## Screening crystals of four elements for a target maximum zone-centre phonon frequency without LO shift

Which of 10 crystals of four elements reaches a maximum zone-centre phonon frequency without LO shift of 546 cm⁻¹, within 20 cm⁻¹? To answer this, I computed the maximum zone-centre phonon frequency without LO shift of one candidate at a time with SevenNet-0 in SevenNet. Table 1 lists the volume per atom of each candidate, taken from earlier calculations.

```
candidate    structure  volume per atom (Å³)
MnInAsSe           R3m                  27.9
CaSc2CO2        I4/mmm                  15.3
Hf2MoCN2         P-3m1                  11.4
ZrNbGe2O6       P4/mmm                  13.9
Ca2ScTaO6       P4/mmm                  13.2
NaLiGe4O6        P-3m1                  13.0
Ti3Pt3Si2Ge        P-6                  15.5
La2PdSiO6       P4/mmm                  12.3
Hf4AlGaC2        P-6m2                  16.8
ScTiAl2O6           R3                  10.0
```

Earlier results for crystals of four elements show that those with a larger volume per atom mostly have a lower maximum zone-centre phonon frequency without LO shift. I used this trend to guide the choice of candidates.

1. I started the search with Ti3Pt3Si2Ge, whose maximum zone-centre phonon frequency without LO shift came out as 366 cm⁻¹.
2. The result lies below the target, which calls for a smaller volume per atom. I took Hf2MoCN2, at 11.4 Å³, and its calculation gave 536 cm⁻¹.

The crystal thus meets the criterion, and the search was complete after two runs.